# Finding the strain along [010] under uniaxial stress that gives BaTiO3 (Amm2) the wanted density

At which strain along [010] under uniaxial stress does the density of BaTiO3 (Amm2) come to 6.032 g/cm³, within 0.007 g/cm³? Calculations with PBEsol in SIESTA 5.4.2 answer this. For this exercise, the available settings are limited to 0, +1, +2 and +3 %.

The search begins at 0 %, which gives 6.073 g/cm³. So far the result is too high, and it is known that stretching a crystal usually lowers its density. The search therefore continues with +2 % and obtains 5.979 g/cm³. The last two runs, joined by a straight line, point to about +0.9 %. At +1 %, the nearest setting available, the result is 6.028 g/cm³. That is close enough to 6.032 g/cm³ to lie within the tolerance, so the search stops after three runs.